## Searching sheets that contain sulfur for a given energy above the bulk

Using r2SCAN+D3(BJ) in GPAW 26.7.0, we go through 10 sheets that contain sulfur one at a time, looking for an energy above the bulk of 0.25 J/m² within 0.01 J/m². From earlier calculations we already know the layer spacing of each candidate:

| candidate | form | layer spacing (Å) |
|---|---|---|
| Ga4Se3S | 2 layers | 8.00 |
| Hf3SeS5 | 3 layers | 5.97 |
| Hf2TeSeS2 | 2 layers | 6.31 |
| Sn2Se3S | 2 layers | 6.19 |
| VS2 | 2 layers | 5.81 |
| NbS2 | 2 layers | 6.12 |
| Sn2TeSe2S | 2 layers | 6.39 |
| GaInS2 | 2 layers | 7.93 |
| SiS2 | 2 layers | 5.56 |
| Sn4TeSe4S3 | 2 layers | 6.29 |

Among sheets that contain sulfur, a larger layer spacing mostly goes with a lower energy above the bulk, according to earlier results. That helps us pick the next candidate.

We begin with GaInS2, which gives 0.27 J/m². Too high, so we move to a larger layer spacing and try Ga4Se3S (8.00 Å), which gives 0.26 J/m². Close enough to 0.25 J/m². This crystal is the one we were after.